## Finding the strain along [001] under uniaxial stress that gives K2SiF6 (Fm-3m) a chosen transverse strain

Goal: a transverse strain of -0.26 % for K2SiF6 (Fm-3m), within 0.05 %, by choosing the strain along [001] under uniaxial stress. Method: PET-OMat-S, run in UPET. Only the settings -1.6, -0.8, +0.8 and +1.6 % are open to us.

At +1.6 %, the first run yields -0.49 %.

At this point the value is too low. A known fact helps here: a crystal that is stretched in one direction usually shrinks across it. It points the search toward +0.8 %. The value for +0.8 % is -0.25 %.

So +0.8 % is the answer: it gives -0.25 %. The search used two runs.